We want the mean nearest-neighbour distance of MnPt3O8 (C2/m) to be 1.970 Å, within 0.001 Å. The question is which biaxial strain in the (001) plane gives this. Calculations with PBE in VASP 6.6.1 answer it. The allowed settings are -1.5, -0.75, 0, +0.75 and +1.5 %. We cannot run a calculation at any other setting.

The first run is at 0 %. It gives 1.962 Å. The value so far is too low. We know that stretching a crystal usually moves its atoms apart. So the next setting is +1.5 %, on the side this points to. It gives 1.970 Å. The target of 1.970 Å is reached within the tolerance. The search ends after two runs.